We seek the strain along [001] under uniaxial stress for which the calculated mean nearest-neighbour distance of B4SbAsP2 (Pmm2) equals 2.038 Å within 0.001 Å. All runs use r2SCAN in VASP 6.6.1. Runs can be carried out at -1, 0, +1 and +2 %, and at no other setting.

The first run, at 0 %, gives 2.031 Å. Result so far: too low. Physical basis for the next step: stretching a crystal usually moves its atoms apart. Next setting: +1 %, giving 2.034 Å.

A linear estimate gives about +2.3 %. The next run uses the nearest available setting, +2 %, and yields 2.038 Å. This agrees with the target of 2.038 Å to within the tolerance, which ends the search after three runs.